The aim is to find, among 15 bismuth-doped crystals, one with a substitution energy of 2.18 eV, to within 0.30 eV. The substitution energy is calculated with r2SCAN in the unnamed plane-wave code, one candidate at a time.

Earlier calculations give the following change in volume per atom for each candidate.

| candidate | crystal structure | defect | change in volume (%) |
|---|---|---|---|
| GaCuSe2 | I-42d | Bi-doped, cell of 32 atoms | 2.07 |
| ZrTiPd2Si4 | Pm | Bi-doped, cell of 32 atoms | 3.32 |
| ZnCuAgSnSe4 | I-4 | Bi-doped, cell of 32 atoms | 1.25 |
| HfTi4N4 | I4/m | Bi-doped, cell of 36 atoms | 3.55 |
| Zn3TeSeS | P3m1 | Bi-doped, cell of 36 atoms | 2.63 |
| InCdSbTe | R3m | Bi-doped, cell of 28 atoms | 0.67 |
| SnPb3O6 | R-3 | Bi-doped, cell of 40 atoms | 2.58 |
| K2GeSnSb2 | P3m1 | Bi-doped, cell of 48 atoms | 0.87 |
| TaNb5N6 | Cm | Bi-doped, cell of 36 atoms | 2.57 |
| Co2CuS4 | spinel | Bi-doped, cell of 28 atoms | 6.36 |
| ZnGa2O4 | spinel | Bi-doped, cell of 28 atoms | 6.74 |
| ZrHfTi2N4 | C2/m | Bi-doped, cell of 32 atoms | 4.65 |
| Sb4Te4SeS | P1 | Bi-doped, cell of 30 atoms | -0.87 |
| PtN2 | Pa-3 | Bi-doped, cell of 24 atoms | 5.78 |
| Ga4GeSb2Se | I-42m | Bi-doped, cell of 40 atoms | 0.53 |

Among bismuth-doped crystals, a larger change in volume per atom has mostly gone with a higher substitution energy in earlier results. The choice follows this.

1. First comes Bi-doped Ga4GeSb2Se. Its substitution energy is 0.55 eV.
2. The last result is too low, so a crystal with a larger change in volume per atom comes next: Bi-doped GaCuSe2, at 2.07 %. It gives 2.16 eV.

Close enough to 2.18 eV, so this crystal is the one looked for.